Question: which biaxial strain in the (001) plane brings the density of Ca4Mg7Zn (Amm2) to 2.108 g/cm³, within 0.004 g/cm³? We use PBEsol calculations in GPAW 26.7.0 to find out. The available settings are -1, 0, +1 and +2 %. No other values can be used.

At 0 %, the first run gives 2.077 g/cm³.

So far the result is too low. We use a known fact here: stretching a crystal usually lowers its density. This points to −1 %, which gives 2.107 g/cm³. This lies within the tolerance. The search took two runs.